Which of 13 crystals of space group P4/mmm that contain oxygen has a shear modulus of 90 GPa, within 2 GPa? The shear modulus is calculated for one candidate at a time with SevenNet-l3i5+D3(BJ) in SevenNet. Earlier calculations give the volume per atom of each candidate:

```
candidate	volume per atom (Å³)
TaAlPb2O6	12.36
Sr2ScTaO6	13.42
Ba2ZrPbO6	15.63
NaYSn2O6	13.01
NaLiTa2O6	12.37
BaCaSn2O6	13.80
LaLuAl2O6	10.30
LaAl2BiO6	10.80
BaCaHf2O6	14.10
Sr2ScNbO6	13.53
Ba2ZrSnO6	14.79
Ca2TiSiO6	10.42
Ca2TaAlO6	11.65
```

The choice of candidate follows a pattern seen earlier for crystals of space group P4/mmm that contain oxygen. Where the volume per atom is larger, the shear modulus is mostly lower.

First comes NaLiTa2O6, whose shear modulus is 102 GPa. This is too high, so a crystal with a larger volume per atom is next: BaCaSn2O6, with 13.80 Å³. It gives 85 GPa. A straight line through the last two results puts the target at a volume per atom of about 13.38 Å³. Of the remaining candidates, Sr2ScTaO6 comes nearest, with 13.42 Å³, and it gives 88 GPa. This result lies within the tolerance, which identifies the crystal being searched for.